In this exercise we look for the biaxial strain in the (111) plane at which BaTaO3 (cubic perovskite) has a density of 9.11 g/cm³, within 0.02 g/cm³. The calculations are done with r2SCAN+rVV10 in VASP 6.6.1. The setting cannot be varied freely here, because results can be obtained at -2, -1, 0, +1 and +2 % and at no other values.

We begin at −1 % and obtain 9.01 g/cm³.

So far the value is too low. Since stretching a crystal usually lowers its density, the next setting should lie on the side that corrects this, and we therefore try −2 %, which gives 9.11 g/cm³.

This is within the tolerance of the target, so the search ends here.